The goal is the share of In replaced by Al at which In6SbAs4P (Cm) has a lattice parameter a of 7.1151 Å, to within 0.0200 Å. Each run uses SevenNet-0 in SevenNet. Calculations can be done for 0, 33.3, 50, 83.3 and 100 % and for no other setting.

Start at 100 %. This gives 7.0411 Å. The result is too low, and the first run sat at the edge of the range. So only one direction is left. Running 50 % gives 7.2878 Å.

By a linear estimate, the target lies at about 85 %. The closest available setting is 83.3 %, and it gives 7.1028 Å. The target is 7.1151 Å, and this result lies within the tolerance. We stop here.